# Transverse strain of FeCo2Sn3 (Cmmm) as a function of strain along [100] under uniaxial stress

The transverse strain of FeCo2Sn3 (Cmmm) was to be brought to 0.24 %, within 0.03 %, by choice of the strain along [100] under uniaxial stress. The runs used PET-OMat-S in UPET. Runs were possible only at the following settings: -1, -0.5, +0.5 and +1 %.

The first run, at +0.5 %, gave -0.13 %. The next setting, -0.5 %, was chosen on the side indicated by the fact that a crystal that is stretched in one direction usually shrinks across it, as the value so far was too low. It gave 0.12 %. The last two runs, joined by a straight line, met the target near -0.98 %. The next run used -1 %, as near as was available, and gave 0.25 %. This was within the tolerance, and the search ended after three runs.